The goal is a lattice parameter a of 4.72 Å, within 0.05 Å. We test 13 crystals with the wurtzite structure one by one, using PBE in SIESTA 5.4.2.

For each candidate, the known mean atomic mass is given below.

\begin{tabular}{lr}
\hline
candidate & mean atomic mass (u) \\
\hline
AlN & 20.5 \\
CrSe & 65.5 \\
LiI & 66.9 \\
GaN & 41.9 \\
CdO & 64.2 \\
InP & 72.9 \\
GaP & 50.3 \\
CuCl & 49.5 \\
AlP & 29.0 \\
BP & 20.9 \\
PtSi & 111.6 \\
InSb & 118.3 \\
CdSe & 95.7 \\
\hline
\end{tabular}

Among crystals with the wurtzite structure, those with a higher mean atomic mass mostly have a larger lattice parameter a, according to earlier results. The search uses this trend.

We start with GaP. It gives 3.91 Å. Below the target, the search moves to a higher mean atomic mass and takes CdSe (95.7 u). This gives 4.40 Å. Since the value is too low, we try InSb. Its mean atomic mass of 118.3 u is higher. The result is 4.69 Å. This crystal is the one sought, and the search stops.